Tuning the mean nearest-neighbour distance of SiPbO3 (cubic perovskite) through the biaxial strain in the (001) plane

To find the biaxial strain in the (001) plane at which SiPbO3 (cubic perovskite) attains a mean nearest-neighbour distance of 2.012 Å, within 0.003 Å, we performed a series of PET-OMat-S calculations with UPET. Since runs are possible only at -4.5, -3, -1.5 and 0 %, the answer is restricted to these values.

We began at 0 %, where the calculation yields 2.028 Å. It is known that stretching a crystal usually moves its atoms apart. As the current result was too high, this pointed to -1.5 % as the next setting, and the run there gave 2.010 Å. The result is thus within the tolerance, and the search concluded after two runs in total. If one interpolates between the runs, the target of exactly 2.012 Å is reached near -1.33 %.